Here the question is which crystal among 10 films with (11-20) faces reaches an electron affinity of 3.53 eV, within 0.03 eV. We calculate the electron affinity candidate by candidate with HSE03 in VASP. The structures entering these calculations come from an earlier relaxation with r2SCAN.

For every candidate the band gap is known from earlier calculations, and the table below summarises these values.

| candidate | crystal structure | film | band gap (eV) |
|---|---|---|---|
| CdHgSeS(11-20) | R3m | 6.4 Å | 1.78 |
| SnPb4Te3S2(11-20) | R-3m | 8.8 Å | 1.40 |
| Cd2HgTeS2(11-20) | P3m1 | 8.6 Å | 1.73 |
| Al3GaInP5(11-20) | R3m | 5.9 Å | 1.04 |
| GeC5(11-20) | P3m1 | 8.3 Å | 0.98 |
| InSb(11-20) | wurtzite | 4.6 Å | 1.82 |
| SnPb4TeS4(11-20) | R3m | 4.2 Å | 1.75 |
| AlGaIn3P5(11-20) | R3m | 4.0 Å | 2.47 |
| Ge4SnTe4Se(11-20) | R3m | 4.2 Å | 1.16 |
| Cd2PCl(11-20) | P3m1 | 6.4 Å | 1.72 |

Earlier results for films with (11-20) faces show that those with a larger band gap mostly have a smaller electron affinity, and we use this to guide the choice of candidates. The first candidate is Al3GaInP5(11-20), and the calculation gives 4.84 eV. Since we are above the target, the next candidate should have a larger band gap. We choose AlGaIn3P5(11-20), whose band gap is 2.47 eV, and get 3.46 eV. That falls short of the target, so we move to CdHgSeS(11-20), which has a smaller band gap of 1.78 eV. The calculation gives 4.25 eV. Too high. A crystal with a larger band gap should bring us closer, so we try InSb(11-20) with 1.82 eV, which gives 3.50 eV. This is the crystal we wanted, found after four runs.